For BeGeP2 (I-42d), the strain along [001] under uniaxial stress is sought at which the minimum direct gap comes to 0.75 eV within 0.03 eV. The runs use PBEsol in GPAW. Calculations are available only at the following settings: -3, -1.5, 0, +1.5 and +3 %.

Starting at 0 %, the value comes out as 1.11 eV.

A second run is needed to find the direction, since the value is too high. At -1.5 % it gives 0.96 eV.

A straight line through the two latest runs gives about -3.6 %. Rounded to the nearest setting, -3 %, the run yields 0.75 eV.

The target of 0.75 eV is thus met within the tolerance, and the search stops here.